**Following the density of states near the Fermi level of CoIr (NiAs type) as the biaxial strain in the (0001) plane changes, up to the target value**

We want the biaxial strain in the (0001) plane at which CoIr (NiAs type) has a density of states near the Fermi level of 1.464 states/eV per atom, give or take 0.005 states/eV per atom. To find it we run PBE calculations with SIESTA. Now, runs can be done at 0, +1.2, +2.4 and +3.6 %, but not at any other setting.

We start at 0 %, which gives 1.395 states/eV per atom. An extreme setting was tried first, and its value is too low. The search therefore moves to the remaining side, starting with +1.2 %, which yields 1.433 states/eV per atom. A straight line through the last two runs reaches the target at about +2.2 %. The nearest setting we can use is +2.4 %, and it gives 1.467 states/eV per atom. That is within the tolerance of the target, so the search stops here.